For Si7GeSn4 (Pm), the biaxial strain in the (001) plane is sought that gives a density of 4.25 g/cm³, with a tolerance of 0.01 g/cm³. All runs use GFN1-xTB in tblite. Calculations can be carried out at the following settings only: -3, -2, -1 and 0 %.

At 0 % the first result is 4.09 g/cm³.

The current result is too low. It is known that stretching a crystal usually lowers its density, so the search moves to -1 %, where the value is 4.14 g/cm³.

On a linear estimate the target lies at about -3.2 %. Of the settings available, -3 % is nearest. It gives 4.25 g/cm³.

With this result inside the tolerance, the search is concluded.